**Screening crystals that contain arsenic by longitudinal speed of sound**

The goal here is to find, among 10 crystals that contain arsenic, a crystal with a longitudinal speed of sound of 6.420 km/s, within 0.100 km/s. Each candidate is calculated separately with PET-MAD-S 1.6+D3(BJ) in UPET. We already have the mean atomic mass for all candidates, as listed below.

| candidate | mean atomic mass (u) |
|---|---|
| BaZnAsF (P4/nmm) | 74.16 |
| Al5As3P2 (Imm2) | 42.16 |
| K4Ag2BiAs (Amm2) | 82.00 |
| Al2In2SbAsP2 (Pmm2) | 67.78 |
| ZnCdAsI (R3m) | 94.90 |
| Al6Sb2As3P (Pmm2) | 55.10 |
| AlGaIn2As2P2 (Fmm2) | 67.27 |
| In3AsP2 (Cm) | 80.22 |
| AlGa2As3 (Cmc2_1) | 65.20 |
| In4SbAsP2 (P-4m2) | 89.74 |

We can narrow the search with a trend seen in earlier results for crystals that contain arsenic: those with a higher mean atomic mass mostly have a lower longitudinal speed of sound.

1. For Al6Sb2As3P, the first candidate, the calculated longitudinal speed of sound is 5.507 km/s.
2. That is too low. Moving to a lower mean atomic mass, we take Al5As3P2, whose mean atomic mass is 42.16 u. Its result is 6.375 km/s.

That is close enough to 6.420 km/s, and the search among the crystals is complete.